The question is which thickness of a film with (11-20) faces brings the electron affinity of GaIn3N4 (R3m) to 4.13 eV, within 0.03 eV. Calculations with r2SCAN in the unnamed plane-wave code answer it. The geometries are PBEsol-relaxed. Runs are possible only at 3.4, 5.2, 6.9 and 8.6 Å.

Run one is at 8.6 Å. It gives 4.66 eV. The first setting lay at the edge of the range. The resulting value was too high. The search could only continue in one direction. It continued with 5.2 Å. The value there is 4.51 eV.

The result moved toward the target but did not reach it. A further step, to 3.4 Å, gives 4.14 eV. This meets the target of 4.13 eV within the tolerance. The search stops after three runs.